Among 10 crystals that contain gallium, one is sought whose effective electron mass equals 1.07 mₑ within 0.04 mₑ. Each candidate is calculated in turn with LDA in CP2K. From earlier calculations, the minimum direct gap is known for every candidate. The values are shown below.

\begin{tabular}{lrr}
\hline
candidate & structure & minimum direct gap (eV) \\
\hline
Y2GaBN4 & Pm & 1.8 \\
AlGa2InSb4 & Pm & 0.3 \\
GaAgSeS & I2\_12\_12\_1 & 0.5 \\
Al5GaAs6 & P3m1 & 1.3 \\
Sc2GaBiO6 & Cm & 2.3 \\
YAl2Ga2InSb6 & Cm & 0.4 \\
GaIn2BN4 & Pm & 0.8 \\
AlGa2In2P5 & R3m & 0.8 \\
Ga3In2P5 & R3m & 0.7 \\
Ga2InAs2P & I-4m2 & 0.3 \\
\hline
\end{tabular}

Among crystals that contain gallium, a larger minimum direct gap has mostly gone with a larger effective electron mass in earlier results, and the search makes use of this.

Starting with Ga2InAs2P, the search obtains an effective electron mass of 0.03 mₑ. This is too low, so the next candidate should have a larger minimum direct gap: Y2GaBN4, with 1.8 eV. It gives 0.99 mₑ. Since the result is below the target, a crystal with a larger minimum direct gap is chosen next. This is Sc2GaBiO6, whose minimum direct gap is 2.3 eV, and its result is 1.09 mₑ. That result is within the tolerance, so this is the crystal that was sought.